**Finding the biaxial strain in the (0001) plane that gives ScAlIn2N4 (R3m) a chosen in-plane stress**

This section looks for the biaxial strain in the (0001) plane at which ScAlIn2N4 (R3m) has an in-plane stress of 2.069 GPa. A deviation of 0.500 GPa is allowed. The calculations use PBEsol in VASP. Results can be computed for -1, -0.5, +0.5 and +1 %, but not for any other setting.

At −1 %, the first run gives −4.814 GPa.

So far the result is too low. Since more stretching needs more tensile stress, the next setting should be +0.5 %. The run with +0.5 % gives 2.265 GPa.

This value is close enough to 2.069 GPa. No further runs are needed.